This search uses LDA in the unnamed plane-wave code to calculate the degree of spin polarisation near the Fermi level of 13 crystals of three elements, one at a time, until one comes to 68.20 % within 3.00 %.

From previous calculations, the volume per atom of every candidate is known. The table lists them.

| candidate | volume per atom (Å³) |
|---|---|
| TiVO3 (R3c) | 9.528 |
| MnAlCo2 (Heusler) | 10.767 |
| Fe5Co4Pd (P4/mmm) | 11.027 |
| CoNiCu2 (P4mm) | 10.442 |
| Mn2CoPd (Pmmm) | 11.647 |
| NbMnGe (P-62m) | 13.727 |
| Fe2NiPt (Cmmm) | 11.820 |
| MnNiGe (P6_3/mmc) | 11.504 |
| VAlO3 (R3c) | 8.974 |
| FeCo5Pd2 (P3m1) | 11.330 |
| Mn2FeCo (Pmmm) | 10.391 |
| BaFeO3 (cubic perovskite) | 11.351 |
| In2CoCu (P4/mmm) | 14.883 |

Earlier results for crystals of three elements show that those with a larger volume per atom mostly have a lower degree of spin polarisation near the Fermi level, which helps guide the choice.

Candidate one is Mn2FeCo, and it gives 24.93 %.

Since the value falls short, we turn to VAlO3, with a smaller volume per atom of 8.974 Å³. The result is 100.00 %.

Joining the last two results with a straight line suggests a volume per atom near 9.574 Å³. Among those left, TiVO3 is nearest with 9.528 Å³. It comes out at 57.78 %.

The search ends without a match. Based on the results so far and the rule guiding the search, the wanted crystal should have a volume per atom between 8.974 Å³ and 9.528 Å³, but none of the untried candidates falls in that range. The closest result was TiVO3's, at 57.78 %. This took three runs in total.